Setting the mean nearest-neighbour distance of InIr (CsCl type) by adjusting the biaxial strain in the (001) plane

Using PET-OMat-S in UPET 0.3.1, I searched for the biaxial strain in the (001) plane at which InIr (CsCl type) has a mean nearest-neighbour distance of 2.819 Å, within 0.001 Å. Keep in mind that calculations could only be done for 0, +1, +2 and +3 %.

First try: +1 %, which gives 2.821 Å. The value so far is too high. Since stretching a crystal usually moves its atoms apart, the next setting to try is 0 %, which gave 2.819 Å. That is within tolerance of the target, so the search stops here.